For YNbCoAu (Amm2), we want the pressure at which its lattice parameter a equals 4.065 Å within 0.002 Å. Runs with PBEsol in GPAW settle this. The settings available for the runs were 0, 3, 6 and 12 GPa, and no others.

At 12 GPa, the first calculation gives 4.078 Å. With the first run at an extreme setting and its value too high, every remaining setting lies on one side of it. Of these, we take 3 GPa next, and it gives 4.065 Å. That is close enough to the target of 4.065 Å, and the search stops after two runs.